Finding a suitable minimum direct gap among films that contain aluminium

Among 12 films that contain aluminium, we search for one whose minimum direct gap equals 1.19 eV to within 0.09 eV. Each candidate is calculated in turn with PBE in VASP. Earlier calculations give the mean nearest-neighbour distance of each candidate, as listed in the following table.

```
candidate          crystal structure                     film  mean nearest-neighbour distance (Å)
Li3Al2GaO6(10-10)               P31m                    4.6 Å                               1.7729
AlP(110)                 zinc blende                    3.9 Å                               2.2999
Al3GaAs3P(010)                    Cm                    6.0 Å                               2.4180
Al2GaSb2As(11-20)               P3m1                    6.4 Å                               2.5779
Al3As2P(100)                   I-4m2                   10.0 Å                               2.4129
InAlN2(110)                    I-42d                    5.0 Å                               1.9002
AlGa3O6(100)                       –  12 Å, Al at the surface                               1.8763
Al5As2P3(11-20)                  R3m                    4.0 Å                               2.3324
Al2SbP(11-20)                    R3m                    8.3 Å                               2.4412
AlN(0001)                   P6_3/mmc                   10.5 Å                               1.9133
GaAl3N4(11-20)                  P3m1                    6.3 Å                               1.8402
Al4GaN5(10-10)                     –  14 Å, Ga at the surface                               1.8731
```

Earlier results give a useful pointer here: among films that contain aluminium, those with a larger mean nearest-neighbour distance tend, in most cases, to have a smaller minimum direct gap.

1. A first calculation on GaAl3N4(11-20) yields 2.42 eV.
2. Since the value is too high, we move to a crystal with a larger mean nearest-neighbour distance, namely AlP(110) at 2.2999 Å. Its result is 2.44 eV.
3. Against the guiding tendency, AlP(110) ends up further from the target, a reminder that the mean nearest-neighbour distance is not all that counts. We carry on. Being above the target, this result leads us to Al2GaSb2As(11-20), which has a larger mean nearest-neighbour distance of 2.5779 Å. The calculation returns 0.32 eV.
4. A linear estimate from the last two results suggests a mean nearest-neighbour distance near 2.4638 Å. The closest remaining candidate is Al2SbP(11-20), with 2.4412 Å, which yields 1.24 eV.

That crystal meets the target within the tolerance, so the search concludes here, having taken four runs.